# Finding a crystal with a given Debye temperature among crystals of space group Pm-3m

This search goes through 12 crystals of space group Pm-3m to find one with a Debye temperature of 914.84 K, within 10.00 K. Candidates are calculated one by one with PET-MAD-S 1.6, using UPET.

Earlier calculations give the volume per atom of each candidate, as listed below.

```
candidate  volume per atom (Å³)
TaMo3C4                    10.6
Ba3GeSe4                   33.7
La4Bi3Sb                   36.4
Ca3SnTe4                   32.4
Sn3PbF8                    16.6
Sc3AgN                     16.9
Cs3KCl4                    40.5
Ca3TeC                     24.9
Y3ZnN                      21.7
Ti4C3N                     10.1
SnPb3Se4                   29.1
Ca3AsI3                    34.5
```

The choice is guided by earlier results for crystals of space group Pm-3m. In these, the crystals with a larger volume per atom mostly have a lower Debye temperature.

Candidate 1 is Ca3SnTe4, with a calculated Debye temperature of 242.25 K. To raise the result, we choose a smaller volume per atom. The candidate Ti4C3N (10.1 Å³) gives 921.21 K. No further crystals need to be checked, because this result is within the tolerance. This crystal is the one that was looked for.